**Searching crystals that contain hafnium for a given formation energy**

This search goes through 10 crystals that contain hafnium for a formation energy of -1.92 eV/atom, within 0.10 eV/atom. PBEsol calculations in Quantum ESPRESSO treat one candidate at a time. From earlier calculations, the mean nearest-neighbour distance is known for every candidate:

| candidate | mean nearest-neighbour distance (Å) |
|---|---|
| HfTaNbRu3 (P4mm) | 2.7109 |
| HfTiSi2 (P2_1/m) | 2.5162 |
| ZrHfSi2O8 (P-4m2) | 1.8265 |
| Hf3Ge3N8 (R-3m) | 1.9749 |
| HfPdSiP (P4/nmm) | 2.5829 |
| Hf2Ti3N5 (R-3m) | 2.1525 |
| HfMoC (P3m1) | 2.1671 |
| ZrHfN2 (P4mm) | 2.2492 |
| HfPbO3 (R3m) | 2.1101 |
| Hf2TiSiO8 (I-4m2) | 1.7801 |

Among crystals that contain hafnium, a larger mean nearest-neighbour distance has mostly gone with a higher formation energy in earlier results. The choice follows this trend.

The first candidate is HfTiSi2, with a formation energy of -0.86 eV/atom. That is too high, so the next candidate has a smaller mean nearest-neighbour distance: ZrHfN2, at 2.2492 Å. It gives -1.96 eV/atom. This crystal meets the target of -1.92 eV/atom, and the search ends after two runs.